A crystal with a chosen density from among crystals that contain yttrium

Using ABINIT with WC, we calculate the density of 12 crystals that contain yttrium, one at a time, until one reaches 6.096 g/cm³ within 0.200 g/cm³.

The table below gives the known mean atomic mass of every candidate.

```
candidate	mean atomic mass (u)
YSi2 (P6/mmm)	48.4
YB6 (Pm-3m)	22.0
YS (rock salt)	60.5
YTl (CsCl type)	146.6
YB2 (P6/mmm)	36.8
YZn (CsCl type)	77.1
YGa2 (P6/mmm)	76.1
YSe (rock salt)	83.9
YMg (CsCl type)	56.6
YHg (CsCl type)	144.7
YAs (rock salt)	81.9
YC6 (Pm-3m)	23.0
```

Among crystals that contain yttrium, a higher mean atomic mass has mostly gone with a higher density in earlier results. We use this to pick candidates. We start with YSi2, which gives 4.301 g/cm³. Since the value falls short, we try YSe, whose mean atomic mass is higher at 83.9 u. It gives 6.037 g/cm³. This crystal is the one we were looking for, and the search ends here after two runs.